Finding the strain along [001] under uniaxial stress that brings Cu3Sn (Pmmn) to a chosen mean nearest-neighbour distance

To find where the mean nearest-neighbour distance of Cu3Sn (Pmmn) comes to 2.597 Å, within 0.001 Å, we vary the strain along [001] under uniaxial stress and calculate each setting with PBEsol in GPAW. Only the settings -3, -2, -1 and 0 % are available for calculation.

We start at 0 % and obtain 2.607 Å. The current value is too high. It is known that stretching a crystal usually moves its atoms apart, so the search shifts to −2 % and finds 2.601 Å. A linear estimate places the target around −3.3 %. We take the nearest setting, −3 %, and obtain 2.597 Å. This result lies close enough to the target of 2.597 Å, and the search ends after three runs.